For ScAlGaInO6 (Cm), the strain along [010] under uniaxial stress was sought at which the volume per atom equalled 11.82 Å³ to within 0.01 Å³. The runs used PBEsol in VASP. The set of settings at which runs could be made was restricted to -0.8, 0, +0.8 and +1.6 %.

A first calculation was made at +0.8 %. The result was 11.85 Å³.

The current value was too high, and stretching a crystal usually gives it more volume. Accordingly, 0 % was chosen as the next setting. Its run gave 11.82 Å³.

This value was accepted as within the tolerance, which ended the search.